The target is a volume per atom of 11.86 Å³ for TiTaCo6 (P4/mmm), within 0.01 Å³. The setting to vary is strain along [100] under uniaxial stress. Each run uses SevenNet-0 in SevenNet 0.13.0. The settings at which a calculation may be performed are restricted to -3, -1.5, 0, +1.5 and +3 %.

At 0 %, the first run yields 11.82 Å³. So far the result was too low. It is known that stretching a crystal usually gives it more volume. That pointed to +3 % as the next setting. The run gave 11.90 Å³. Draw a straight line through the last two results. It meets the target near +1.5 %. The closest setting is +1.5 %, which gives 11.86 Å³. The value is close enough to the target. No further runs are needed.